## Biaxial strain in the (0001) plane as a control parameter for the mean nearest-neighbour distance of Cd2SeS (P3m1)

For Cd2SeS (P3m1), the biaxial strain in the (0001) plane is sought at which the mean nearest-neighbour distance comes to 2.534 Å, with a tolerance of 0.001 Å. The runs are PBE+D3(BJ) calculations performed in Quantum ESPRESSO 7.5. The available runs are restricted to -3.6, -2.4, -1.2 and 0 %, and no intermediate settings can be computed.

The first run, at -2.4 %, gives 2.543 Å.

The current value is too high. It is known that stretching a crystal usually moves its atoms apart. The search therefore moves to -3.6 %, which yields 2.534 Å. With this result inside the tolerance, the search ends.